Search over share of S replaced by Te for a target Young's modulus in Li2S (antifluorite)

For Li2S (antifluorite) we set out to find the share of S replaced by Te at which its Young's modulus reaches 45.63 GPa, within 2.00 GPa, by calculation with PET-OMAD-S in UPET. The set of settings we were able to run comprises 0, 25, 75 and 100 % and nothing else.

The first run, at 25 %, gave 62.49 GPa.

The result lay too high. To learn which way to move, we ran a second calculation at 0 %, giving 73.42 GPa.

Following a straight line through the previous two results, we expected to meet the target at about 64 %. The closest available setting, 75 %, gave 47.01 GPa.

That is close enough to the target of 45.63 GPa, and no further runs were needed.